### Setting the lattice parameter c of Al4GeC2 (R3m) by pressure

For Al4GeC2 (R3m), I searched for the pressure that gives a lattice parameter c of 31.282 Å, within 0.100 Å. The runs used LDA in CP2K. The settings available to me are 0, 4, 8, 12 and 16 GPa, and nothing in between.

Starting at 0 GPa, I got 33.471 Å. Right now the value is too high. Since pressure usually shortens the lattice parameters, I moved to 4 GPa. The value there is 32.905 Å. From the last two runs, a linear estimate gives about 15.5 GPa. The closest available choice is 16 GPa. The result there is 30.934 Å. The target is bracketed by 4 GPa and 16 GPa. A run at 12 GPa, between the two, gives 31.233 Å. This one is within the tolerance. The search is finished. By interpolation between the runs, 31.282 Å falls at about 11.77 GPa.